Calculations with MACE-MPA-0+D3(BJ) in MACE are made, one candidate after another, to find which of 10 crystals of space group P3m1 reaches a volume per atom of 20.40 Å³ within 0.70 Å³. Known in advance for all candidates is the mean atomic mass, as listed here:

```
candidate      mean atomic mass (u)
ScAlN2                         25.0
ZnSnO2                         54.0
AlIn3Sb4                      107.3
Al2InP2N                       40.8
ZrPtS4                         69.1
MgBeO2                         16.3
LuGaO3                         58.5
ScGaN2                         35.7
ScInN2                         46.9
AlIn7Te2Se3S3                  88.7
```

For crystals of space group P3m1, previous results indicate that the volume per atom is mostly larger where the mean atomic mass is higher. The choice of the next candidate is based on this trend.

The search begins with ScGaN2. Its volume per atom is calculated to be 12.68 Å³. Since the value is too low, LuGaO3 is calculated next, its mean atomic mass (58.5 u) being higher. The result is 12.16 Å³. The outcome for LuGaO3 departs from what the mean atomic mass would suggest, moving away from the target. With this in mind, the search is continued. Being too low, this result points to a crystal with a higher mean atomic mass. The choice falls on AlIn7Te2Se3S3 (88.7 u), which yields 29.35 Å³. The last two results, joined by a straight line, suggest a mean atomic mass of about 73.0 u. Among the candidates not yet calculated, ZrPtS4 (69.1 u) is closest. It gives 20.58 Å³. Since this result is within the tolerance, the crystal in question is the one looked for.